Search over 12 crystals that contain nitrogen. Target maximum zone-centre phonon frequency without LO shift: 658.3 cm⁻¹ within 7.0 cm⁻¹. Each candidate is a separate PET-OMAD-S calculation in UPET. Earlier calculations give the mean nearest-neighbour distance for every candidate. These values are listed here.

```
candidate,mean nearest-neighbour distance (Å)
ZrVCN (R3m),2.139
In4PN3 (P-43m),2.233
Al5GaN6 (Pm),1.897
HfTi2NbN4 (P-6m2),2.148
Hf2TiNb2N5 (I4mm),2.161
ZrHfCN (P4/mmm),2.290
Hf3C2N (Immm),2.277
CsAu3IN (P3m1),2.406
ZrHf3TiN5 (Imm2),2.205
ZrHfNbN3 (Imm2),2.214
HfTi5CN5 (P3m1),2.123
YHfN2 (R-3m),2.291
```

For crystals that contain nitrogen, earlier results link mean nearest-neighbour distance and maximum zone-centre phonon frequency without LO shift. A larger mean nearest-neighbour distance mostly means a lower maximum zone-centre phonon frequency without LO shift. The next candidate is chosen on that basis.

The search starts with HfTi5CN5, which gives 677.1 cm⁻¹.

The value is too high, so the search moves to a larger mean nearest-neighbour distance. HfTi2NbN4 has 2.148 Å, and its result is 688.3 cm⁻¹.

HfTi2NbN4 went the wrong way. So the mean nearest-neighbour distance alone does not decide the result. The search continues. Since the value is too high, the next candidate should have a larger mean nearest-neighbour distance. We take ZrHf3TiN5 (2.205 Å) and find 581.6 cm⁻¹.

A straight line through the last two results puts the target at a mean nearest-neighbour distance of about 2.164 Å. Hf2TiNb2N5 comes nearest among those left, at 2.161 Å. It gives 659.4 cm⁻¹.

This is the crystal that was looked for. The search ends here.